Which pressure brings the volume per atom of CdTe (wurtzite) to 32.1 Å³, give or take 0.2 Å³? Runs with PET-MAD-S 1.6 in UPET settle it. The available runs cover 0, 1.5, 3, 4.5 and 6 GPa and nothing in between.

The first run, at 6 GPa, gives 31.2 Å³. The value so far is too low. Since pressure lowers the volume per atom, the next setting to try is 3 GPa, which gives 32.9 Å³. The last two results, joined by a straight line, suggest about 4.4 GPa. At 4.5 GPa, the nearest setting on offer, the value is 32.0 Å³. With the target reached within the tolerance, no further runs are needed. In total the search took three runs.